## Screening films with (11-20) faces by surface energy

We look for a crystal with a surface energy of 1.2 J/m², within 0.1 J/m². There are 12 films with (11-20) faces to choose from. Each candidate is calculated on its own, with SevenNet-0 in SevenNet. Here is the mean nearest-neighbour distance for each candidate, taken from earlier calculations.

```json
[
  {"candidate": "Si2GeC(11-20)", "crystal structure": "P3m1", "film": "3.4 Å", "mean nearest-neighbour distance (Å)": 1.95},
  {"candidate": "MgZnTe2(11-20)", "crystal structure": "R3m", "film": "6.6 Å", "mean nearest-neighbour distance (Å)": 2.68},
  {"candidate": "MgCdTeS(11-20)", "crystal structure": "R3m", "film": "6.5 Å", "mean nearest-neighbour distance (Å)": 2.52},
  {"candidate": "TaNbN2(11-20)", "crystal structure": "P-6m2", "film": "5.9 Å", "mean nearest-neighbour distance (Å)": 2.11},
  {"candidate": "HfTiC(11-20)", "crystal structure": "R3m", "film": "6.3 Å", "mean nearest-neighbour distance (Å)": 2.06},
  {"candidate": "Mg2ZnCdO4(11-20)", "crystal structure": "R-3m", "film": "7.7 Å", "mean nearest-neighbour distance (Å)": 2.10},
  {"candidate": "MoP(11-20)", "crystal structure": "WC type", "film": "8.1 Å", "mean nearest-neighbour distance (Å)": 2.41},
  {"candidate": "AlInAs2(11-20)", "crystal structure": "R3m", "film": "4.2 Å", "mean nearest-neighbour distance (Å)": 2.49},
  {"candidate": "Al2Ga2InSb5(11-20)", "crystal structure": "R3m", "film": "8.9 Å", "mean nearest-neighbour distance (Å)": 2.68},
  {"candidate": "ZnCuTe2(11-20)", "crystal structure": "P3m1", "film": "4.1 Å", "mean nearest-neighbour distance (Å)": 2.54},
  {"candidate": "Co3Ge2(11-20)", "crystal structure": "P-6m2", "film": "7.9 Å", "mean nearest-neighbour distance (Å)": 2.35},
  {"candidate": "CaZrSb2(11-20)", "crystal structure": "R-3m", "film": "6.3 Å", "mean nearest-neighbour distance (Å)": 2.94}
]
```

Among films with (11-20) faces, the surface energy is mostly lower where the mean nearest-neighbour distance is larger. This is known from earlier results. We choose candidates with it in mind.

We start with TaNbN2(11-20). Its surface energy comes out as 2.1 J/m².

The value is above the target. So the next crystal should have a larger mean nearest-neighbour distance. AlInAs2(11-20) has 2.49 Å, and it gives 0.4 J/m².

We draw a straight line through the last two results. It points to a mean nearest-neighbour distance of about 2.31 Å. The closest remaining crystal is Co3Ge2(11-20) (2.35 Å). Its result is 1.2 J/m².

The search ends here, after three runs. This is the crystal we looked for.